Search for the share of Hg replaced by Zn at which CdHg3Te4 (P-43m) reaches a given bulk modulus

Task: find the share of Hg replaced by Zn at which the bulk modulus of CdHg3Te4 (P-43m) reaches 42.2 GPa, within 0.6 GPa. Each run calculates the bulk modulus with Stillinger-Weber in LAMMPS. The available settings are 0, 33.3, 66.7 and 100 %. Runs at other settings are not possible.

The first run, at 100 %, gives 53.5 GPa. The first run was made at an end of the range, and its value exceeds the target. This leaves settings on one side only, and 66.7 %, run next, gives 47.4 GPa. A straight line through the last two runs reaches the target at about 38 %. The nearest available setting, 33.3 %, gives 45.1 GPa. Since the last step fell short, the next run goes on to 0 % and gives 42.4 GPa. The result lies within the tolerance of the target, and the search stops after four runs.